Goal: find among 13 crystals that contain tantalum one with an effective hole mass of 0.9 mₑ within 0.1 mₑ. Candidates are calculated one after another using PBE in Quantum ESPRESSO 7.5.

The following table gives the minimum direct gap of each candidate. All values come from earlier calculations.

| candidate | minimum direct gap (eV) |
|---|---|
| LaTa2AlO8 (P2) | 3.8 |
| Y2TaNbO8 (C2) | 4.0 |
| SrLi2Ta2O7 (I4/mmm) | 2.7 |
| LaTaN2F2 (Cmc2_1) | 2.6 |
| Ta2O5 (Cmmm) | 2.8 |
| LaTaPb2O6 (C2/m) | 2.1 |
| LaHfTaO6 (P312) | 4.4 |
| Y2TaNbO8 (P2) | 3.8 |
| TaNbN2 (Imm2) | 0.7 |
| Y2TaBiO7 (Imma) | 2.2 |
| TaNbSe5 (Pmn2_1) | 0.7 |
| ScTaO4 (Cmmm) | 2.7 |
| TaCu3S4 (P-43m) | 2.3 |

Known trend for crystals that contain tantalum: minimum direct gap and effective hole mass mostly rise together. The choice of candidates follows this.

The first candidate is LaTa2AlO8. Its effective hole mass comes out as 2.3 mₑ. The value is too high, so the search moves to a smaller minimum direct gap. LaTaPb2O6 has 2.1 eV, and its result is 0.9 mₑ. This crystal fits. The search is complete after two runs.